Finding the biaxial strain in the (111) plane that gives AlCo (P2_13) a chosen mean nearest-neighbour distance

This section determines the biaxial strain in the (111) plane that brings the mean nearest-neighbour distance of AlCo (P2_13) to 2.401 Å within 0.002 Å. The calculations use PET-MAD-S 1.6 in UPET. The setting must come from the list 0, +1.5, +3 and +4.5 %, as these are the only values at which a run is possible.

We begin at 0 % and obtain 2.357 Å. So far the value is too low. Given that stretching a crystal usually moves its atoms apart, the search turns to +3 %, where the calculation yields 2.389 Å. The last two runs, joined by a straight line, point to roughly +4.1 %. We choose +4.5 %, the nearest available setting, and find 2.402 Å. With 2.402 Å at +4.5 %, we reach the target. The search takes three runs in all.